Among 13 crystals that contain zinc, one with a minimum direct gap of 0.667 eV, within 0.090 eV, was sought. Candidates were calculated one after another with LDA, using Quantum ESPRESSO 7.5. Structural relaxation had been done beforehand with r2SCAN.

Below, the already known mean atomic mass is listed for every candidate.

| candidate | mean atomic mass (u) |
|---|---|
| Zn4Te3Se (I-42m) | 90.4 |
| Zn2HgS3 (R3m) | 71.3 |
| ZnS (R3m) | 48.7 |
| MgZn2O3 (Imm2) | 33.8 |
| ZnAlInTe2S2 (C2) | 75.2 |
| ZnSiN2 (Pna2_1) | 30.4 |
| Zn2SiGeN4 (Pc) | 35.9 |
| Zn3CdSeS3 (Amm2) | 60.5 |
| Zn4Se3S (P3m1) | 66.3 |
| Zn2Cd2Se3S (Pm) | 78.1 |
| ZnWN2 (P6_3/mmc) | 69.3 |
| Zn6Te5Se (P31m) | 92.4 |
| ZnO (zinc blende) | 40.7 |

Earlier results for crystals that contain zinc showed that those with a higher mean atomic mass mostly had a smaller minimum direct gap, and this guided the choice of candidates. The search began with ZnS, which gave 1.926 eV. The value lay above the target, so ZnAlInTe2S2, with a higher mean atomic mass (75.2 u), followed. It gave 0.817 eV. Taking a linear estimate through the two latest results, the target corresponded to a mean atomic mass of about 78.8 u. Zn2Cd2Se3S came nearest with 78.1 u and gave 0.641 eV. The crystal therefore met the requirement, and the search stopped here.